Using PET-OMAD-S in UPET 0.3.1, we calculate the Debye temperature of 14 crystals that contain arsenic one by one until a value of 407.0 K, within 7.0 K, is found.

The mean atomic mass of each candidate is already known and is listed below.

\begin{tabular}{lrr}
\hline
candidate & structure & mean atomic mass (u) \\
\hline
LaRu4As12 & Im-3 & 84.8 \\
BaAgAs & P-6m2 & 106.7 \\
GaAlAs2 & R3m & 61.6 \\
Nb2AsP & Pmm2 & 72.9 \\
AlGaBiAs & Pmm2 & 95.2 \\
Ga2In2AsN3 & Cm & 60.8 \\
Al4BiSb2As & I-42m & 79.4 \\
Al4As3P & P-43m & 45.5 \\
Al2InSbAs2 & Imm2 & 73.4 \\
Sc6As2S & C2/m & 50.2 \\
GaIn5As6 & P31m & 91.1 \\
Al5In3Sb3As2P3 & Pm & 68.0 \\
Al5InSb5As & Cm & 77.8 \\
AlIn5As6 & Cm & 87.6 \\
\hline
\end{tabular}

Earlier results for crystals that contain arsenic show that those with a higher mean atomic mass mostly have a lower Debye temperature. This tendency guides the choice among the candidates.

The search begins with Al2InSbAs2. Its Debye temperature is 267.2 K.

The value falls short of the target, so we turn to a lower mean atomic mass and calculate Sc6As2S (50.2 u), which yields 404.9 K.

This crystal matches the target of 407.0 K within the tolerance and is the one that was looked for.